This search goes through 15 crystals of space group I-4m2 looking for a formation energy of -1.06 eV/atom, within 0.10 eV/atom. We run r2SCAN in VASP on one candidate at a time.

Earlier calculations already give the mean nearest-neighbour distance of each candidate, listed below.

| candidate | mean nearest-neighbour distance (Å) |
|---|---|
| Hf2NbAlN4 | 2.10 |
| KScAg4O4 | 2.09 |
| Hf2WSiO8 | 1.82 |
| GeBi2Te2Se2 | 2.92 |
| SiPb | 2.90 |
| MgZn2SeS2 | 2.39 |
| Ga2InBi2As | 2.67 |
| NbVO4 | 1.98 |
| TiAlN | 2.02 |
| AlGa2As2P | 2.41 |
| In2GeTe4 | 2.92 |
| Cd5Se2S3 | 2.58 |
| AlIn4P5 | 2.50 |
| In2BP3 | 2.32 |
| Al3AsP2 | 2.39 |

Among crystals of space group I-4m2, a larger mean nearest-neighbour distance has mostly gone with a higher formation energy in earlier results, so that is our guide here. First up is NbVO4, with a formation energy of -2.81 eV/atom. The value is too low, so we went for Cd5Se2S3, which has a larger mean nearest-neighbour distance of 2.58 Å. It gives -0.77 eV/atom. From the last two points, a straight line suggests a mean nearest-neighbour distance of about 2.49 Å. We picked AlIn4P5, the closest remaining candidate at 2.50 Å, and got -0.43 eV/atom. The result for AlIn4P5 moved away from the target, against the rule of thumb, so the mean nearest-neighbour distance is not all that matters. We carry on with the search. To bring the value down to the target, we chose a crystal with a smaller mean nearest-neighbour distance, namely In2BP3 at 2.32 Å. The result is -0.04 eV/atom. Contrary to the rule of thumb, In2BP3 took us further from the target. Clearly the mean nearest-neighbour distance doesn't decide everything, and the search goes on. To bring the value down to the target, we chose a crystal with a smaller mean nearest-neighbour distance, namely KScAg4O4 at 2.09 Å. The result is -1.05 eV/atom. The target of -1.06 eV/atom is met by KScAg4O4, at -1.05 eV/atom, and we stop there after five runs.